Selection of crystals of two elements by minimum direct gap

Which of 8 crystals of two elements has a minimum direct gap of 3.4 eV, within 0.1 eV? The minimum direct gap is calculated for one candidate at a time with PBEsol+D3(BJ) in PySCF. All calculations start from structures that had been relaxed with r2SCAN.

The mean atomic mass of each candidate is already known and listed below.

```
candidate  structure  mean atomic mass (u)
BaO        rock salt                 76.66
NaCl       rock salt                 29.22
K3Bi           Fm-3m                 81.57
NaBr       rock salt                 51.45
NaF        rock salt                 20.99
CdCl2           Pnnm                 61.10
NaI        rock salt                 74.95
KBr        rock salt                 59.50
```

For crystals of two elements, the minimum direct gap mostly falls as the mean atomic mass rises. Earlier results show this. The choice of the next candidate follows it. First candidate: KBr, with a minimum direct gap of 4.2 eV. Too high. NaI is chosen next for its higher mean atomic mass of 74.95 u. The result is 3.4 eV. This crystal is the match. The search took two runs.